Find which of 13 crystals that contain yttrium has a formation energy within 0.1000 eV/atom of -1.4001 eV/atom. Each candidate is calculated in turn, using r2SCAN+rVV10 in the unnamed plane-wave code. The table gives the known mean atomic mass of each candidate.

```
candidate          mean atomic mass (u)
Y3GaInN5 (R3m)                     52.1
NaY2CuS4 (Cmcm)                    49.1
YPbAsI2 (P-6m2)                   125.0
Y2Al8Co (P4/mmm)                   41.1
Y2Bi2SbCl (P3m1)                  125.5
LiYS2 (I-42d)                      40.0
YSc5N6 (C2/m)                      33.1
Y2TiSiO7 (Cm)                      33.3
SrYFe2O5 (P4/mmm)                  40.9
YSc3O6 (R3)                        32.0
Y2Ga8Co (P4/mmm)                   72.2
Y2Bi2PCl (P3m1)                   110.4
YAl5N6 (C2/m)                      25.7
```

In earlier results for crystals that contain yttrium, the mean atomic mass and formation energy mostly rise together, a higher mean atomic mass going with a higher formation energy. This shapes the choice. First, Y2Ga8Co: -0.5082 eV/atom. The value is too high. Moving to a lower mean atomic mass, Y2Al8Co (41.1 u) gives -0.4582 eV/atom. Y2Al8Co does not follow the rule of thumb: its result lies further from the target. Other factors besides the mean atomic mass matter, and we continue. Since the value exceeds the target, we choose a lower mean atomic mass: YAl5N6 (25.7 u), which gives -1.4084 eV/atom. We have found the crystal matching -1.4001 eV/atom, after three runs.